For Sn4Se5S3 (Cm), the biaxial strain in the (010) plane is sought at which the mean nearest-neighbour distance comes to 2.6443 Å, with a tolerance of 0.0010 Å. Each run is a PBEsol calculation in VASP. Calculations are available only at -2, -1, 0, +1 and +2 %.

Beginning at 0 %, the calculation returns 2.6351 Å. It is known that stretching a crystal usually moves its atoms apart. Given a result that is too low, the search continued with +1 %, which gave 2.6401 Å. A straight line through the previous two results crosses the target at about +1.8 %. Taking the nearest available setting, +2 %, yields 2.6442 Å. The result is close enough to 2.6443 Å to lie within the tolerance, so the search stops here.